Sought here is the strain along [110] under uniaxial stress that gives BaTiO3 (P4mm) a transverse strain of −0.72 % within 0.08 %. The values come from PBEsol in VASP. Runs are possible only at -2.4, -1.2, +1.2 and +2.4 %.

At −2.4 %, the first run gives 0.93 %. The value so far is too high. Since a crystal that is stretched in one direction usually shrinks across it, the next run moves to −1.2 %, which gives 0.44 %.

A straight line through the last two runs reaches the target at about +1.6 %. The nearest available setting, +1.2 %, gives −0.40 %. By a linear estimate, the target lies at about +2.1 %. Running at the nearest setting, +2.4 %, yields −0.75 %. This falls within the tolerance, so the search for −0.72 % ends with four runs.